Finding the strain along [0001] under uniaxial stress that gives Na6BiSb (P-6m2) the density we want

Suppose we want the density of Na6BiSb (P-6m2) to be 3.23 g/cm³, give or take 0.01 g/cm³. What strain along [0001] under uniaxial stress is needed? Calculations with PBEsol, using VASP 6.6.1, will tell us. We are limited to a fixed set of settings here, namely -1, 0, +1 and +2 %, so no other values can be chosen.

We begin at 0 %, which gives 3.28 g/cm³. At the moment the value is too high. It helps to recall that stretching a crystal usually lowers its density. Following this, we choose +2 %, and the result is 3.23 g/cm³. This is within the tolerance, so the search ends here.